The search covers 12 oxygen vacancies and seeks a defect formation energy of 6.43 eV, within 0.10 eV. The defect formation energy of each candidate is calculated separately with PBEsol in VASP. The table below lists the maximum shift of a host atom of every candidate, taken from earlier calculations.

```
candidate  crystal structure                                                                defect  max. shift of a host atom (Å)
SiGe2SnO8               Immm             O vacancy (next to 1 Ge, 1 Si and 1 Sn), cell of 35 atoms                          0.533
Sr2TiTaO6             P4/mmm                            O vacancy (next to 2 Ti), cell of 29 atoms                          0.076
CsP2H5O8                 P-1                             O vacancy (site 7 of 8), cell of 31 atoms                          1.125
Ba2TiMoO6             P4/mmm                   O vacancy (next to 1 Mo and 1 Ti), cell of 29 atoms                          0.129
Sr2ScVO6                I4/m                             O vacancy (6-fold site), cell of 29 atoms                          0.471
ScGaCu2O4              P-3m1                            O vacancy (next to 1 Cu), cell of 31 atoms                          0.333
Cu2O                P4_2/nnm  O vacancy, +0.8% biaxial strain in the (001) plane, cell of 23 atoms                          0.326
Al2SiO5                 Pnma                   O vacancy (next to 1 Al and 1 Si), cell of 31 atoms                          0.293
MgZnO2                  P3m1                   O vacancy (next to 1 Mg and 3 Zn), cell of 31 atoms                          0.150
ZnCdSnO4                Imma             O vacancy (next to 2 Cd, 1 Sn and 1 Zn), cell of 27 atoms                          0.423
Sr2TiSnO6               I4/m                             O vacancy (6-fold site), cell of 29 atoms                          0.332
ScGa2InO6               P3m1                            O vacancy (next to 4 Ga), cell of 29 atoms                          0.354
```

Within oxygen vacancies, earlier results link a larger maximum shift of a host atom to a smaller value of defect formation energy in most cases. The candidates are chosen accordingly.

1. The first candidate is the O vacancy in ScGaCu2O4, with a defect formation energy of 5.57 eV.
2. Because the result is too low, the O vacancy in Ba2TiMoO6 is calculated next. Its maximum shift of a host atom of 0.129 Å is smaller, and it yields 5.49 eV.
3. Contrary to the rule of thumb, the O vacancy in Ba2TiMoO6 lies further from the target than the previous candidate. Other factors besides the maximum shift of a host atom evidently matter, and the search goes on. Because the result is too low, the O vacancy in Sr2TiTaO6 is calculated next. Its maximum shift of a host atom of 0.076 Å is smaller, and it yields 6.42 eV.

With this result the search for a crystal matching 6.43 eV is complete.